The task is to bring the mean nearest-neighbour distance of Si (P6_3/mmc) to 2.4509 Å, within 0.0050 Å, by changing the share of Si replaced by Ge. Each run is an r2SCAN calculation in the unnamed plane-wave code. The available settings are 0, 25, 50, 75 and 100 %. Runs at any other setting are not possible.

At 75 %, the first run gives 2.4186 Å. We are below the target. To find the direction, we also run at 100 %. This gives 2.4523 Å. That is within the tolerance, so the search stops here. An interpolation between the runs puts exactly 2.4509 Å at about 99.0 %.